I sought the biaxial strain in the (001) plane at which the band gap of ZnCd2SnO4 (Pm) comes to 0.508 eV with a tolerance of 0.020 eV, running r2SCAN+D3(BJ) calculations in VASP 6.6.1 at several settings. Calculations are available only at the following settings: -2.4, -1.2, 0 and +1.2 %.

I started the search at 0 %, where the value comes out as 0.263 eV. This is too low. Since one run does not tell me in which direction to move, I made a second run at -2.4 %, which gives 0.499 eV. This lies within the tolerance of the target, so I end the search here, after two runs.